Determination of the pressure at which SiGe (Cm) attains a prescribed mean nearest-neighbour distance

For SiGe (Cm), the pressure is sought at which the mean nearest-neighbour distance equals 2.365 Å within a tolerance of 0.001 Å. The calculations are done with PET-MAD-S 1.6 in UPET 0.3.1. A run may be performed at each of the settings 0, 1, 2 and 3 GPa, but at no other setting.

The search begins at 1 GPa, where the result is 2.374 Å.

The result so far is too high, and since pressure usually brings the atoms closer together, the setting 2 GPa is the appropriate next step. It gives 2.364 Å.

The target is thus met within the tolerance, and the search concludes after two runs.